Using Quantum ESPRESSO with PBE, we locate the strain along [11-20] under uniaxial stress at which HgS (wurtzite) reaches a volume per atom of 26.688 Å³ to within 0.020 Å³. The available settings are limited to -3.6, -2.4, -1.2 and 0 %.

The search begins at 0 %, which gives 27.001 Å³. So far the result is too high. From physics, stretching a crystal usually gives it more volume. This points to -2.4 %, and the run gives 26.805 Å³. The last two runs define a straight line that meets the target at about -3.8 %. We therefore calculate at -3.6 %, the nearest option, which gives 26.691 Å³. The search therefore ends after three runs, since the result falls within the tolerance.